Sheets that contain bismuth screened by electron affinity

Target: an electron affinity of 5.106 eV ± 0.050 eV. Candidates: 10 sheets that contain bismuth. Method: LDA, GPAW, one candidate per run. No relaxation was performed at this stage. The structures had already been relaxed with r2SCAN+D3(BJ).

The table below lists the band gap of each candidate, taken from earlier calculations.

```
candidate                       form  band gap (eV)
Bi2S2O                      2 layers          0.613
SrBiS2F                 single layer          0.739
Bi2Se3                      3 layers          0.376
BiSbS2I2                    2 layers          1.495
BiSbSe3                     3 layers          0.260
Bi3SbTe3Se3             single layer          0.783
Bi2TeSe2     turned 180°, Se over Se          0.823
Bi2S3                       3 layers          0.633
Bi2Sb4Te9                   2 layers          0.487
BiI3                        2 layers          2.359
```

Earlier results for sheets that contain bismuth show that those with a larger band gap mostly have a smaller electron affinity. This guides the choice of candidates. The calculation of BiI3, as first candidate, yields 4.277 eV. Too low. Moving to a smaller band gap, the search takes BiSbS2I2, whose band gap is 1.495 eV, and obtains 4.177 eV. Deviation from the rule for BiSbS2I2: result further from target. The band gap is not all that counts. Search continued. Since the value lies below the target, Bi2Se3 is chosen for its smaller band gap of 0.376 eV. Its result is 5.447 eV. Estimate (straight line through the last two results): band gap about 0.676 eV. Nearest remaining: Bi2S3 (0.633 eV). Result: 5.656 eV. The result for Bi2S3 moved away from the target, contrary to the working rule, so the band gap is not all that counts. The search continues. Since the value lies above the target, Bi2TeSe2 is chosen for its larger band gap of 0.823 eV. Its result is 5.108 eV. This crystal is therefore the one sought, and no further candidates are examined.